We calculate the band gap of 10 crystals of space group I-42d one by one with r2SCAN+D3(BJ) in the unnamed plane-wave code until one lands within 0.070 eV of 1.896 eV. Earlier calculations give the volume per atom of each candidate, as listed below.

```
candidate	volume per atom (Å³)
CuBSe2	16.63
AlCuS2	18.08
ZnGeP2	19.60
ZnSnAs2	24.88
Tl2GeTe	34.62
GaCuSe2	21.45
CuPN2	9.45
CdSnP2	25.13
SiS2	21.61
GaAgSe2	24.44
```

Earlier results show a trend within crystals of space group I-42d. A larger volume per atom mostly comes with a smaller band gap, which points to the next candidate.

The first candidate is Tl2GeTe, with a band gap of 0.000 eV. The value undershoots, so we select SiS2, whose volume per atom of 21.61 Å³ is smaller. This gives 3.365 eV. Fitting a straight line to the last two points gives a volume per atom of roughly 27.29 Å³. Of the remaining crystals, CdSnP2 comes closest at 25.13 Å³. It yields 0.857 eV. From the last two results, a linear estimate gives a volume per atom of about 23.67 Å³. The closest candidate left is GaAgSe2 (24.44 Å³), which gives 0.889 eV. The search ends without a match. The results so far and the search rule put the wanted crystal at a volume per atom between 21.61 Å³ and 24.44 Å³, but no untried candidate falls in that range. The closest result belongs to GaAgSe2, at 0.889 eV.